Our target is a density of 4.41 g/cm³, with a tolerance of 0.20 g/cm³, somewhere among 12 crystals of space group R-3m. We calculate the candidates one by one with SevenNet-0 in SevenNet.

The following table gives the known mean atomic mass of each candidate.

| candidate | mean atomic mass (u) |
|---|---|
| In2Co3S2 | 67.2 |
| Y2ScAlN4 | 38.2 |
| TaCrC2 | 64.2 |
| NaInF4 | 35.6 |
| NiRuSi4 | 45.4 |
| YAl4N5 | 26.7 |
| Al4NiAg3 | 61.3 |
| Au2ClO3 | 79.6 |
| Co3Sn2S2 | 68.3 |
| Ca2Pd3Ge | 78.7 |
| Na5CuSb2 | 52.8 |
| CaNi4O8 | 31.0 |

Earlier results for crystals of space group R-3m show that those with a higher mean atomic mass mostly have a higher density. This guides which candidate to try next.

The search begins with Au2ClO3, whose density is 8.20 g/cm³. Too high, so we choose a lower mean atomic mass. The next candidate is NiRuSi4 (45.4 u), which gives 5.26 g/cm³. A linear estimate based on the last two results points to a mean atomic mass of about 35.5 u. The nearest candidate still available is NaInF4, with 35.6 u. It gives 4.42 g/cm³. That settles it after three runs: this crystal is the one we were looking for.